Tuning the band gap of Si5GeN8 (R-3m) by changing the biaxial strain in the (0001) plane

The task was to find the biaxial strain in the (0001) plane that brought the band gap of Si5GeN8 (R-3m) to 3.171 eV, within 0.002 eV. Each run was an SCAN calculation done in VASP. Before these calculations, the crystal structures had been relaxed with PBEsol. We restricted ourselves to -3, -2, -1 and 0 %, because no calculations could be carried out at any other setting.

Our first run was at 0 %. It gave 2.961 eV. We had started at one end of the range, and the result there was already too low. Because no setting lay further out on that side, the search could only continue in the other direction. The next run used -1 % and returned 3.078 eV.

A straight line through the last two runs reached the target at about -1.8 %. The nearest setting available was -2 %, which gave 3.167 eV. The last step went the right way but not far enough. We moved further, to -3 %, and got 3.171 eV. That was close enough, and the search ended here.